This search targets a band gap of 3.75 eV (within 0.10 eV) among 12 crystals that contain manganese. I calculate candidates one by one with HSEsol in VASP. Before these calculations, I relaxed the crystal structures with a different method, r2SCAN. Each candidate's mean atomic mass is known in advance, as listed in the following table.

```
candidate  structure  mean atomic mass (u)
Mn3MoO6          R-3                 35.68
MnAlSbS          R3m                 58.94
MnWO4           P2/c                 50.46
SrMnSn        P4/nmm                 87.09
MnCu2SiS4     Pmn2_1                 42.29
TiMnO3           R-3                 30.16
MnH4Cl2O2       C2/m                 17.99
MnCuO2           P-1                 37.62
MnCu2GeS4     Pmn2_1                 47.86
MnH4Br2O2       C2/m                 27.86
Sr2MnO3         C2/c                 46.36
BaMnSbF       P4/nmm                 83.26
```

Among crystals that contain manganese, a higher mean atomic mass has mostly gone with a smaller band gap in earlier results, and I rely on this to choose among the candidates. A first calculation for MnCu2GeS4 yields 1.77 eV. Too low. A crystal with a lower mean atomic mass comes next, namely MnH4Cl2O2 at 17.99 u, which gives 4.89 eV. The last two results, joined by a straight line, place the target at a mean atomic mass of roughly 28.90 u. I take MnH4Br2O2, whose mean atomic mass of 27.86 u is closest, and obtain 4.35 eV. Following a straight line through the last two results, the target should lie near a mean atomic mass of 38.83 u. The closest remaining candidate, MnCuO2 at 37.62 u, gives 2.02 eV. A straight line through the last two results puts the target at a mean atomic mass of about 30.37 u. Of the remaining candidates, TiMnO3 (30.16 u) comes closest and gives 3.13 eV. For a target of 3.75 eV, the results so far narrow the expected mean atomic mass to the interval from 27.86 u to 30.16 u. None of the untried candidates lies within this interval, and the search therefore ends without a hit. The best result, obtained for MnH4Br2O2, was 4.35 eV.